# A target minimum direct gap among crystals that contain oxygen

Which of 13 crystals that contain oxygen has a minimum direct gap of 2.0 eV, within 0.1 eV? We calculate the minimum direct gap for one candidate at a time with LDA in SIESTA 5.4.2. The table below shows the formation energy of each candidate, as found in earlier calculations.

| candidate | formation energy (eV/atom) |
|---|---|
| MgSn2O3 (P4/nmm) | −1.8688 |
| LiBiO3 (R3c) | −1.5401 |
| TiGeO4 (P-4m2) | −2.5732 |
| SrZrO3 (P4mm) | −3.7649 |
| ZnSiO3 (C2/m) | −2.4686 |
| Zr2SnPbO6 (P4/mmm) | −2.7969 |
| ZrHfO4 (P2_1/c) | −3.9185 |
| YAlO3 (R32) | −3.6574 |
| Sr4As2O (I4/mmm) | −1.8911 |
| HfSi2GeO8 (P3m1) | −2.7319 |
| ZnSO4 (F-43m) | −1.5566 |
| NaBiO3 (R3c) | −1.4286 |
| SiGe2SnO8 (Cmm2) | −2.1676 |

Among crystals that contain oxygen, those with a higher formation energy mostly have a smaller minimum direct gap, according to earlier results. The search follows this. We start with SrZrO3, which gives 3.6 eV. That is too high. So we take a crystal with a higher formation energy: Zr2SnPbO6, at −2.7969 eV/atom. It gives 2.0 eV. So Zr2SnPbO6 is the answer, with 2.0 eV. In total, two runs were needed.